**Searching over share of Se replaced by S for a target lattice parameter a in Al2TeSe (single layer)**

The aim here is to find the share of Se replaced by S that gives Al2TeSe (single layer) a lattice parameter a of 3.874 Å, within 0.006 Å. I ran the calculations with PBEsol in VASP. The settings are limited to 0, 33.3, 66.7 and 100 %, so any run has to use one of them.

I began with a run at 100 % and got 3.800 Å.
The first run, made at the limit of the available settings, produced a value that was too low. All remaining candidates therefore lay on one side of it, and of these I took 66.7 %, which gave 3.829 Å.
Drawing a straight line through the last two results, I expected the target near 15 %. The closest setting I could use was 0 %, which gave 3.891 Å.
A straight line through the last two runs reaches the target at about 18 %. The nearest setting available is 33.3 %, and it gave 3.859 Å.
This search ended without a match. 0 % and 33.3 % are next to each other among the available settings, and their results enclose 3.874 Å, yet both fall outside the tolerance. I record 33.3 % as the closest, with 3.859 Å. Interpolating linearly between them puts the target at about 18 %.

For reference, here are all of these runs in the order they were carried out.

| share replaced (%) | a (Å) |
|---|---|
| 100 | 3.800 |
| 66.7 | 3.829 |
| 0 | 3.891 |
| 33.3 | 3.859 |